# Finding the pressure at which Au2O3 (Fdd2) reaches a target lattice parameter c

At which pressure does the lattice parameter c of Au2O3 (Fdd2) reach 3.7780 Å, within 0.0100 Å? Calculations with PBEsol in VASP 6.6.1 should answer this. Only a fixed set of settings can be run here: 0, 2, 4 and 6 GPa.

The first run, at 0 GPa, gives 3.9096 Å. So far the result is too high. We know that pressure usually shortens the lattice parameters. That points to 4 GPa, which gives 3.7730 Å. That matches 3.7780 Å within the tolerance, so no more runs are needed. By interpolation between the runs, the exact target of 3.7780 Å would lie at about 3.85 GPa.